# Search of crystals that contain nitrogen for a specified value of effective hole mass

Calculations with PBEsol in the unnamed code are carried out on 11 crystals that contain nitrogen, one at a time, to find one with an effective hole mass of 0.378 mₑ, within 0.040 mₑ. Values of the minimum direct gap from earlier calculations are available for each candidate and are shown in the table below.

```
candidate    structure  minimum direct gap (eV)
MgSiN2           I-42d                    3.568
Sc4AlGaN6         C2/m                    1.472
GaInN2              Cm                    0.457
Si3Ge2SnN8        C2/m                    1.235
CaAlNO          Pmc2_1                    2.327
SiGe4SnN8          R3m                    1.506
InBN2             P3m1                    0.815
Sc3AlInN5           Cm                    1.425
Ga3InN4             Cm                    0.980
HfSi4GeN8           Pm                    2.887
PNO         I2_12_12_1                    5.567
```

The selection of candidates is guided by earlier results for crystals that contain nitrogen, in which a larger minimum direct gap mostly goes with a larger effective hole mass. Starting with CaAlNO, the result obtained is 1.218 mₑ. The value lies above the target. The search therefore moves to GaInN2, whose minimum direct gap of 0.457 eV is smaller, and obtains 0.176 mₑ. Fitting a straight line to the last two points gives a minimum direct gap of roughly 0.820 eV for the target. Among the candidates left, InBN2, with 0.815 eV, is closest. Its result is 0.386 mₑ. With this result the search is complete after three runs. The crystal matches 0.378 mₑ within the tolerance.